The task: find the biaxial strain in the (001) plane at which TaNbO5 (Cm) has a mean nearest-neighbour distance of 1.8519 Å, within 0.0007 Å. We use r2SCAN in VASP 6.6.1 for each run. The calculations can be done at -2.25, -1.5, -0.75 and 0 %. No other settings are available.

At -2.25 %, the first run gives 1.8473 Å. The last value was too low. Since stretching a crystal usually moves its atoms apart, the right move is toward -1.5 %. The result there is 1.8518 Å. The search ends here, after two runs, since this result meets the target within the tolerance.